This section asks which strain along [0001] under uniaxial stress gives Si3Sn (R3m) a volume per atom of 23.750 Å³, within 0.040 Å³, and answers it with PBEsol calculations in the unnamed code. Calculations can be done at -3, -1.5, 0, +1.5 and +3 % and at no other setting.

Starting at 0 %, the result is 23.321 Å³. It is known that stretching a crystal usually gives it more volume. With the current value too low, the search continues at +3 %, which yields 23.722 Å³. With 23.722 Å³ at +3 %, the target of 23.750 Å³ is met after two runs.